The volume per atom of GaB2As3 (Imm2) depends on the biaxial strain in the (001) plane, and revPBE runs in SIESTA 5.4.2 are used to find where it reaches 17.33 Å³, within 0.02 Å³. Calculations can be performed at -0.5, 0, +0.5 and +1 % only.

The first run, at +1 %, gives 17.59 Å³.

The current value is too high. Since stretching a crystal usually gives it more volume, the next run uses 0 %, which gives 17.34 Å³. The target of 17.33 Å³ is met within the tolerance after two runs.